Among 9 crystals of space group Cmcm, we searched for one with a density of states near the Fermi level of 0.35 states/eV per atom to within 0.01 states/eV per atom. Each candidate was calculated in turn with rSCAN as implemented in GPAW 26.7.0. All structures were first relaxed with PBEsol, a method other than the one used here.

The table below gives the known mean atomic mass for each candidate.

| candidate | mean atomic mass (u) |
|---|---|
| NiB | 35 |
| TiSi2 | 35 |
| BaSn | 128 |
| BaGe | 105 |
| NiP | 45 |
| CaBi2 | 153 |
| BaPb | 172 |
| BaSi | 83 |
| CePt | 168 |

In earlier results for crystals of space group Cmcm, crystals whose mean atomic mass is higher mostly have a higher density of states near the Fermi level. We rely on this trend when selecting candidates.

1. For the first candidate, BaSi, the density of states near the Fermi level came out as 0.25 states/eV per atom.
2. With the result below the target, we turned to BaGe, whose mean atomic mass of 105 u is higher. It yielded 0.26 states/eV per atom.
3. The value was too low. The next candidate, BaSn, has a higher mean atomic mass of 128 u, and it gave 0.32 states/eV per atom.
4. From the last two results, a linear estimate puts the target at a mean atomic mass of roughly 140 u. Among those left, CaBi2 is nearest with 153 u. It yielded 0.34 states/eV per atom.

It is therefore the crystal that was looked for. The search required four runs.